**Choice of biaxial strain in the (001) plane for a required band gap in MgZn3O4 (Cm)**

We need the biaxial strain in the (001) plane that brings the band gap of MgZn3O4 (Cm) to 1.101 eV, within 0.010 eV. Runs are made with PBE in GPAW 26.7.0. The run grid is fixed at 0, +1.5, +3 and +4.5 %. Points between these settings cannot be run.

We begin at 0 % and get 1.277 eV.

The first run used a setting at the end of the range. Its result was too high. Only settings on one side remain. The next run uses +3 %. It gives 1.101 eV.

Result accepted: +3 %, with 1.101 eV. Total: two runs.